Target: volume per atom of TiMoN2 (P6_3/mmc) equal to 9.63 Å³, tolerance 0.03 Å³. Variable: biaxial strain in the (0001) plane. Method: PET-OMAD-S. Program: UPET. Runs are available only at the following settings: -2, -1, 0, +1 and +2 %.

Starting at 0 %, the result is 9.57 Å³. The current result is too low. It is known that stretching a crystal usually gives it more volume. Accordingly, +2 % is chosen next. Result: 9.87 Å³. The target is bracketed by 0 % and +2 %. Run at +1 %, in between: 9.72 Å³. No available setting meets the tolerance. The target of 9.63 Å³ falls between the results for 0 % and +1 %, which are adjacent settings. Closest result: 9.57 Å³, with 0 %. A straight line between the two results gives the target at approximately +0.4 %.